GaAlAs2 (R3m): finding the right thickness of a film with (11-20) faces for a target ionisation energy

Task: tune the thickness of a film with (11-20) faces until GaAlAs2 (R3m) has an ionisation energy of 5.12 eV, within 0.01 eV. All runs are PBE in VASP. The available settings are limited to 4.1, 6.1, 8.1 and 10.2 Å, and the answer must be sought among these.

We started at 6.1 Å and got 5.19 eV. That is too high, and one run doesn't show which way to go, so we tried 10.2 Å next. It gives 5.13 eV. That is within the tolerance, so the search stops here after two runs.